BaSrHfTiO6 (Pmmm): locating a target volume per atom as a function of strain along [001] under uniaxial stress

The strain along [001] under uniaxial stress at which the volume per atom of BaSrHfTiO6 (Pmmm) reaches 13.56 Å³, within 0.01 Å³, is determined from PBE calculations performed with GPAW. The accessible settings were limited to -1.5, -0.75, 0, +0.75 and +1.5 %, and no intermediate values were considered.

A value of 13.66 Å³ results from the initial calculation at 0 %.

The current value was too high. Given that stretching a crystal usually gives it more volume, a run at -0.75 % was carried out, and 13.61 Å³ was found.

The target is estimated at roughly -1.50 % by a straight line through the last two points. The calculation is performed at the nearest available setting, -1.5 %, giving 13.56 Å³.

The result falls within the tolerance, and the search was terminated at this point.